At what strain along [001] under uniaxial stress does the volume per atom of Ba2SrTi3O9 (Cmmm) reach 12.54 Å³, within 0.01 Å³? Calculations with MACE-MPA-0+D3(BJ) in MACE are used to answer this. The available runs are limited to the settings -2.25, -1.5, -0.75 and 0 %.

The search begins at 0 %, which gives 12.58 Å³.

The search has so far produced a value that is too high. Because stretching a crystal usually gives it more volume, it proceeds to −1.5 %, where the result is 12.50 Å³.

The straight line through the two most recent results meets the target at about −0.75 %. The nearest possible setting is −0.75 %, and it gives 12.54 Å³.

The result meets the target within the tolerance, and the search stops here, after three runs.

All runs are summarised in the table below, in chronological order.

```
strain (%)  volume per atom (Å³)
0                          12.58
−1.5                       12.50
−0.75                      12.54
```